The hunt through films that contain sulfur for a given work function

Which of 12 films that contain sulfur has a work function of 5.833 eV, within 0.070 eV? To find out, the work function is calculated with PBEsol in GPAW 26.7.0, one candidate at a time.

The table shows the mean nearest-neighbour distance for every candidate, taken from earlier calculations.

```
candidate         crystal structure                     film  mean nearest-neighbour distance (Å)
Pt3Se4S2(010)                  C2/m                   22.2 Å                                2.419
MnS2(001)                     Fd-3m                    4.7 Å                                2.156
AuS(10-10)                 wurtzite                   13.2 Å                                2.369
CuSbS2(100)                  Pmn2_1                    3.9 Å                                2.345
AgBiS2(11-20)                  R-3m                    6.0 Å                                2.635
Hf2S(10-10)                P6_3/mmc                    5.8 Å                                2.516
CdS(110)                  rock salt                    9.5 Å                                2.615
TiS(11-20)                  WC type                    9.7 Å                                2.417
NbS2(101)                    rutile                    8.7 Å                                2.353
TiMo2S4(010)                   C2/m                    4.7 Å                                2.331
Rb3AuHg2S3(100)                   –  10 Å, Hg at the surface                                2.793
Ge3Sn3S2O10(100)                  –   10 Å, S at the surface                                1.990
```

Earlier results for films that contain sulfur show that those with a larger mean nearest-neighbour distance mostly have a smaller work function. This guides the choice of the next candidate. We begin with CdS(110). Its work function comes out as 5.007 eV. The value falls short, which calls for a smaller mean nearest-neighbour distance. Next comes AuS(10-10), with 2.369 Å, and it yields 5.694 eV. A straight line through the last two results puts the target at a mean nearest-neighbour distance of about 2.319 Å. Of the crystals left, TiMo2S4(010) comes nearest, at 2.331 Å, and gives 4.682 eV. Against the rule of thumb, TiMo2S4(010) takes us further from the target. The mean nearest-neighbour distance is evidently not the only thing that counts, and the search continues. Since the result is too low, the search turns to Ge3Sn3S2O10(100), whose mean nearest-neighbour distance is smaller at 1.990 Å. Its result is 5.814 eV. The value lies within the tolerance, which makes this crystal the answer to the search.